Using SIESTA 5.4.2 with PBEsol, we search for the strain along [1-100] under uniaxial stress giving AlAg (R-3m) a mean nearest-neighbour distance of 2.766 Å, within 0.002 Å. Runs can only be done at -3, -2, -1 and 0 %.

At 0 %, the first result is 2.781 Å.

The value so far is too high. Since stretching a crystal usually moves its atoms apart, the next run uses −2 %, which gives 2.755 Å.

Linearly, the last two runs point to about −1.2 %. Running at −1 %, the nearest available, yields 2.767 Å.

That is close enough to the target of 2.766 Å, and the search stops here.